Goal: among 13 crystals of space group P1 that contain oxygen, find one with an effective hole mass of 4.103 mₑ (tolerance 0.100 mₑ). Each candidate is calculated separately in the unnamed code at the r2SCAN level.

Each candidate already has a calculated band gap. These are:

| candidate | band gap (eV) |
|---|---|
| MgZnSn6O8 | 1.435 |
| ScAlGa6O12 | 3.487 |
| TaNb5O15 | 3.087 |
| Al4Ga4Si3GeO20 | 4.466 |
| PbBiSbS3O3 | 0.796 |
| ScInSiGeO7 | 4.027 |
| Pb2BiSb3S6O6 | 0.840 |
| YAl6GaO12 | 4.739 |
| ScGa2InO6 | 2.847 |
| Ta3VO10 | 2.346 |
| ScAlGa2O6 | 3.818 |
| CsK3Tl4O4 | 1.596 |
| Sc2AlGa4InO12 | 3.404 |

Among crystals of space group P1 that contain oxygen, a larger band gap mostly goes with a larger effective hole mass, according to earlier results. The choice follows this.

First candidate: Sc2AlGa4InO12, with an effective hole mass of 5.035 mₑ. The result is above target. Next comes Ta3VO10, whose band gap is smaller at 2.346 eV, and it gives 4.023 mₑ. That matches. Search done after two runs.